A volume per atom of 10.95 Å³, within 0.01 Å³, is targeted for CoCu (NiAs type) by varying the biaxial strain in the (0001) plane. All runs were made in GPAW with PBEsol. The available settings are limited to 0, +0.5, +1 and +1.5 %.

Starting at +1 %, the result is 11.10 Å³. The value so far is too high. Since stretching a crystal usually gives it more volume, the next run uses 0 %, which gives 10.95 Å³. This falls within the tolerance, so the search is complete after two runs.